## Finding the pressure at which InP (zinc blende) reaches a target band gap

The question here is at which pressure the band gap of InP (zinc blende) reaches 1.83 eV, within 0.03 eV. Calculations with HSE06 in VASP are used to answer it. Before these calculations, all structures were relaxed with PBEsol. Within this work, runs are possible at 0, 2, 4 and 8 GPa and at no other settings.

The first run, at 8 GPa, gives 2.06 eV.

A value that is too high at an end of the range leaves just one direction to go. So the search moves to 2 GPa. This run gives 1.66 eV.

According to a linear estimate from the last two runs, the target lies near 4.6 GPa. The closest available setting, 4 GPa, gives 1.81 eV.

The tolerance is satisfied at this point, which concludes the search.

The table below lists all runs described above, in the order in which they were carried out.

| pressure (GPa) | band gap (eV) |
|---|---|
| 8 | 2.06 |
| 2 | 1.66 |
| 4 | 1.81 |